The target is a volume per atom of 12.77 Å³ for CoNi3Si8 (Cmmm), to within 0.01 Å³. The setting varied is strain along [010] under uniaxial stress, and each run uses PET-MAD-S 1.6 in UPET. Runs exist for -0.8, 0, +0.8 and +1.6 % only.

At +1.6 %, the starting point, the result is 12.81 Å³. So far the result is too high, and stretching a crystal usually gives it more volume. The search therefore moves to 0 %, which gives 12.73 Å³. Drawing a straight line through the two latest results puts the target near +0.80 %. At +0.8 %, the nearest setting, the result is 12.77 Å³. Here the result is close enough to 12.77 Å³ to fall within the tolerance, which ends the search.